### Search among crystals of space group P4mm that contain oxygen for a target minimum direct gap

Our aim was to identify, among 9 crystals of space group P4mm that contain oxygen, a crystal with a minimum direct gap of 1.87 eV to within 0.06 eV. Each candidate's minimum direct gap was calculated in turn with rSCAN in VASP 6.6.1. We took the crystal structures as relaxed earlier with PBEsol.

For each candidate we already had the mean atomic mass, as shown in the following table.

```
candidate,mean atomic mass (u)
HfTiPb2O6,73.7
Sr2TiPbO6,52.6
Zr2SnPb3O9,71.1
MoTeO6,39.9
ZrTiSn2O6,47.3
ZrTi2Pb3O9,63.5
Hf2SnPb3O9,82.8
HfPbO3,86.7
ZrTiPb2O6,64.9
```

For crystals of space group P4mm that contain oxygen, previous results indicate that the minimum direct gap tends to be larger where the mean atomic mass is higher, and the choice of the next candidate followed this trend.

The search opened with Hf2SnPb3O9, which gave 3.09 eV.

Since the value lay above the target, the next candidate was ZrTiSn2O6, which has a lower mean atomic mass of 47.3 u, and its calculation returned 2.69 eV.

This is too high, so we turned next to a crystal with a lower mean atomic mass, namely MoTeO6, whose mean atomic mass is 39.9 u. It gave 1.84 eV.

That matches the target of 1.87 eV, and the search was complete.